Calculations with r2SCAN in VASP are used to establish the biaxial strain in the (010) plane that gives NaLiIr2O4 (P2/m) a minimum direct gap of 1.97 eV, to within 0.01 eV. The calculations were performed on structures previously relaxed at the PBE level. Runs are limited to the following settings: -2.4, -1.2, 0, +1.2 and +2.4 %.

The first run, at 0 %, gives 1.83 eV. As the result is too low and a single run does not indicate the direction, a second calculation is performed at -2.4 %, yielding 1.97 eV. The target of 1.97 eV is thus reached within the tolerance, and the search ends here.